The question is which of the 11 crystals that contain fluorine reaches a density of 4.63 g/cm³ within 0.20 g/cm³. Each candidate gets its own calculation with PBE in VASP. For all candidates the mean atomic mass is known in advance.

| candidate | mean atomic mass (u) |
|---|---|
| Hf2SeSF4 (P4/mmm) | 68.0 |
| BaCuSbF (P4/nmm) | 85.4 |
| LuSbN2F2 (P-4m2) | 60.5 |
| GaHF2 (P4/mmm) | 27.2 |
| Na4ClF3 (Pm-3m) | 23.1 |
| NaTeH6O6F (R3) | 18.1 |
| MnInF4 (P-43m) | 41.0 |
| K2NiF4 (I4/mmm) | 30.4 |
| Zr2Pb2N3F3 (Pmmm) | 69.6 |
| CsRbMg2F6 (P-6m2) | 38.1 |
| CaF2 (Pmc2_1) | 26.0 |

Among crystals that contain fluorine, those with a higher mean atomic mass mostly have a higher density. Earlier results show this. The search uses it.

The first candidate is CsRbMg2F6. Its density comes out at 3.52 g/cm³.

The result is below the target, so a crystal with a higher mean atomic mass comes next. This is LuSbN2F2, with 60.5 u. Its result is 7.78 g/cm³.

By a straight line through the last two results, the target lies near a mean atomic mass of 43.9 u. MnInF4 comes closest among the rest (41.0 u) and gives 3.59 g/cm³.

Nothing was found in three runs. By the search rule and the results so far, the mean atomic mass of the wanted crystal lies between 41.0 u and 60.5 u. No candidate left to try falls there. The closest was MnInF4's, 3.59 g/cm³.